This section looks at the lattice parameter c of MgZnSe2 (R3m). We look for the pressure where it equals 19.777 Å, within 0.030 Å. All runs use PBEsol in SIESTA 5.4.2. Only the following settings are possible for the runs: 0, 1.5, 3, 4.5 and 6 GPa.

We begin with a run at 0 GPa. It gives 20.219 Å. The result was too high, so the setting had to change. From physics, pressure usually shortens the lattice parameters. This points to 1.5 GPa, which gave 20.065 Å. From the last two runs, a straight line puts the target near 4.3 GPa. We use 4.5 GPa, which is nearest. This gives 19.792 Å. This is within the tolerance, and the search is finished.